For HfTi7Si7Ge (Pm), the pressure is varied until the mean nearest-neighbour distance comes within 0.002 Å of 2.499 Å, with each setting calculated in UPET 0.3.1 at the PET-OMat-S level. No setting other than 0, 1.5, 3 and 4.5 GPa can be used in a run.

At 0 GPa, a value of 2.510 Å is obtained in the first run.

So far the result is too high. It is known that pressure usually brings the atoms closer together. The search is therefore moved to 3 GPa, and 2.494 Å is obtained.

The last two runs are joined by a straight line, which meets the target at roughly 2.1 GPa. A run at 1.5 GPa, the nearest available setting, yields 2.502 Å.

No setting meets the tolerance. The target of 2.499 Å lies between the results for the neighbouring settings 1.5 GPa and 3 GPa, but neither result is close enough. The closest is 1.5 GPa, with 2.502 Å. A straight line between the two results reaches the target at about 2.1 GPa.